We searched 16 crystals that contain arsenic for one with a band gap of 1.19 eV, within 0.08 eV, computing the band gap of each candidate in turn with HSE06@PBE in GPAW 26.7.0. Before the calculations, the structures were relaxed with a different method, PBE.

For each candidate the mean atomic mass was known beforehand, as the table shows.

| candidate | structure | mean atomic mass (u) |
|---|---|---|
| Ga2AsP | P2_1/m | 61 |
| Al6AsP5 | R3 | 33 |
| AlGa3As2P2 | Fmm2 | 56 |
| Li3As | Fm-3m | 24 |
| Al3Ga3AsP5 | P1 | 43 |
| AlGa2As2P | I-4m2 | 58 |
| Mg2AsBr | R-3m | 51 |
| Al4Ga2Sb4AsP | P3m1 | 70 |
| Al3Ga2Sb3As2 | Cm | 74 |
| Al6AsPN4 | Cm | 27 |
| Ba2ZnBiAs | Ima2 | 125 |
| HfGeSn2As4 | Cm | 99 |
| Au2BiAsO8 | C2 | 67 |
| Li6AsP | P-6m2 | 18 |
| Al3Ga3Sb2As4 | Cm | 69 |
| Al8As5P3 | Cm | 43 |

For crystals that contain arsenic, earlier results show a smaller band gap mostly where the mean atomic mass is higher, so this trend guides the search. Starting with AlGa3As2P2, we obtain 1.88 eV. Since the result is too high, we chose Al3Ga2Sb3As2, whose mean atomic mass is higher at 74 u, and obtained 0.99 eV. A linear estimate from the last two results points to a mean atomic mass of about 70 u. Among those left, Al4Ga2Sb4AsP (70 u) is closest, with a result of 0.68 eV. The result for Al4Ga2Sb4AsP moved away from the target, against the rule of thumb, so the mean atomic mass is clearly not all that counts. We continued the search nonetheless. Since the result is too low, we chose AlGa2As2P, whose mean atomic mass is lower at 58 u, and obtained 1.84 eV. Joining the last two results by a straight line suggests a mean atomic mass of roughly 65 u. The closest remaining candidate is Au2BiAsO8, at 67 u, which yields 2.45 eV. Against the rule of thumb, Au2BiAsO8 took the value further from the target, which shows that the mean atomic mass alone does not decide the outcome. The search went on. Since the result is too high, we chose Al3Ga3Sb2As4, whose mean atomic mass is higher at 69 u, and obtained 1.14 eV. That is close enough to the target, 1.19 eV, and the search ends with this crystal after six runs.